This search seeks the biaxial strain in the (11-20) plane for which SiC (P3m1) has a density of 3.32 g/cm³, with a tolerance of 0.02 g/cm³. Each run is an HSEsol calculation performed in the unnamed code. Calculations are available only at the following settings: -1.5, 0, +1.5 and +3 %.

The first run, at 0 %, gives 3.27 g/cm³.

The result up to this point is too low. Given that stretching a crystal usually lowers its density, the setting -1.5 % is examined next. It gives 3.35 g/cm³. The settings -1.5 % and 0 % are neighbours, and the target of 3.32 g/cm³ lies between their results, but neither result is within the tolerance. The closer of the two is -1.5 %, with 3.35 g/cm³. A linear interpolation between them reaches the target at about -0.9 %.